10 crystals that contain vanadium. Looking for a density of 5.2 g/cm³ (within 0.1 g/cm³). One calculation per candidate, PBE in SIESTA 5.4.2.

Table of candidates with their known mean atomic mass:

| candidate | mean atomic mass (u) |
|---|---|
| VFeO4 (Cmmm) | 28.5 |
| Ti2TaVSi4 (Pmm2) | 55.0 |
| NbVN2 (P-6m2) | 43.0 |
| TiVSi2 (Pmm2) | 38.7 |
| V12AlSn3 (Pmmm) | 62.2 |
| VCrN2 (Pmm2) | 32.7 |
| VN (WC type) | 32.5 |
| CaVO3 (cubic perovskite) | 27.8 |
| Ta3NbV2N6 (P3) | 68.5 |
| VCoO4 (Cmmm) | 29.0 |

Earlier results on crystals that contain vanadium: mean atomic mass and density mostly rise together. A higher mean atomic mass usually means a higher density. This guides which candidate to try.

Run 1 is VCrN2. Its density comes out at 6.5 g/cm³. The value is too high. With a lower mean atomic mass of 27.8 u, CaVO3 is next and gives 4.2 g/cm³. Linear estimate: mean atomic mass near 29.9 u. Nearest remaining candidate is VCoO4, at 29.0 u. Got 5.2 g/cm³. This is the crystal we were looking for. The search ends.